I looked for a crystal among 9 films that contain lithium whose ionisation energy is 5.03 eV, allowing 0.09 eV either way, using HSE06@PBE in GPAW 26.7.0 on one candidate at a time. The crystal structures were relaxed beforehand with PBEsol, not with the method used here. Below is the band gap of each candidate, taken from earlier calculations.

| candidate | crystal structure | film | band gap (eV) |
|---|---|---|---|
| CaLiP(10-10) | P-62m | 6.0 Å | 1.29 |
| LiSiNO(100) | Pca2_1 | 5.2 Å | 4.81 |
| Li2HCl(10-10) | R-3m | 3.8 Å | 4.34 |
| LiNbO3(11-20) | R3c | 10.3 Å | 5.05 |
| LiAgTe(110) | half-Heusler | 11.5 Å | 1.96 |
| LiZnP(110) | – | 8 Å, Li at the surface | 2.04 |
| Na2LiN3O6(010) | Imm2 | 5.1 Å | 4.41 |
| LiZnN(110) | half-Heusler | 5.2 Å | 1.64 |
| Li2PdO2(010) | Immm | 3.8 Å | 3.00 |

The choice is guided by earlier results for films that contain lithium, where a larger band gap has mostly come with a higher ionisation energy.

1. Starting with LiNbO3(11-20), I obtain an ionisation energy of 8.13 eV.
2. Too high, so I move to a smaller band gap and pick LiZnN(110) (1.64 eV). The result is 4.96 eV.

I stop at LiZnN(110), which gives 4.96 eV, close enough to 5.03 eV. I needed two runs.